We ask at which pressure the density of YS (rock salt) reaches 4.85 g/cm³, within 0.01 g/cm³, and answer with PBE calculations in CP2K 2026.2. Here the calculation accepts only a few settings, namely 0, 0.5, 1 and 2 GPa.

The first run, at 1 GPa, gives 4.81 g/cm³. The value so far is too low. Since pressure raises the density, we move to 2 GPa, which gives 4.85 g/cm³. With this value inside the tolerance, the search is complete after two runs.